We look among 8 crystals of space group C2 for one whose minimum optical phonon frequency is 175.8 cm⁻¹, to within 5.0 cm⁻¹. Each candidate is calculated separately with PBEsol in CP2K 2026.2. For every candidate, the volume per atom is available from earlier calculations. They are listed below.

| candidate | volume per atom (Å³) |
|---|---|
| Hf2Si3Ge | 16.30 |
| ZnAu2SiSe2S2 | 21.78 |
| ZnAg2SiSe2S2 | 22.02 |
| V2Si3Ge | 13.05 |
| SiGeSe2S2 | 24.60 |
| ZnCu2SiSe2S2 | 19.37 |
| GeC3O8 | 8.97 |
| Li2ZnSiSe2S2 | 20.58 |

Among crystals of space group C2, a larger volume per atom has mostly gone with a lower minimum optical phonon frequency in earlier results, so the search uses that. We start with Li2ZnSiSe2S2, which gives 74.0 cm⁻¹. Too low. So next a crystal with a smaller volume per atom: GeC3O8, whose volume per atom is 8.97 Å³. It gives 174.9 cm⁻¹. This crystal meets the condition, and the search ends here.